### A wanted minimum direct gap among crystals of space group R-3 that contain oxygen: search notes

I go through 15 crystals of space group R-3 that contain oxygen one by one, calculating the minimum direct gap with r2SCAN in the unnamed plane-wave code, until one is within 0.10 eV of 3.65 eV.

Earlier calculations give the following formation energy for the candidates:

```
candidate  formation energy (eV/atom)
MoSnH2O6                      -1.3776
TeSO6                         -0.6156
Ca2ScBiO6                     -2.6510
MgZrO3                        -3.3668
Li2NbVO6                      -2.5665
MgTiO3                        -3.2439
SnPb3O6                       -1.3037
MgGeO3                        -2.3422
SrTiO3                        -3.3323
Sr2ScBiO6                     -2.6740
HfCdO3                        -2.7582
CaTiO3                        -3.4026
SrHfO3                        -3.5678
Al2O3                         -3.2319
ZnSnO3                        -1.7200
```

Among crystals of space group R-3 that contain oxygen, a higher formation energy has mostly gone with a smaller minimum direct gap in earlier results, so I let the formation energy guide my choice.

1. I start with Li2NbVO6: 1.67 eV.
2. Too low. I switch to a lower formation energy, choosing SrHfO3 at -3.5678 eV/atom: 5.27 eV.
3. Taking the last two results as a straight line, the target lies at a formation energy near -3.1172 eV/atom, so I calculate Al2O3 (-3.2319 eV/atom) next: 6.92 eV.
4. The result for Al2O3 moved away from the target, against the rule of thumb, so formation energy is not all that counts. I carry on. Since the value is too high, I pick Ca2ScBiO6, whose formation energy is higher at -2.6510 eV/atom. Result: 3.04 eV.
5. A straight line through the last two results puts the target at a formation energy of about -2.7423 eV/atom. Of the candidates left, HfCdO3 is nearest (-2.7582 eV/atom), and it gives 3.72 eV.

This is the crystal I was looking for, and the search ends after five runs.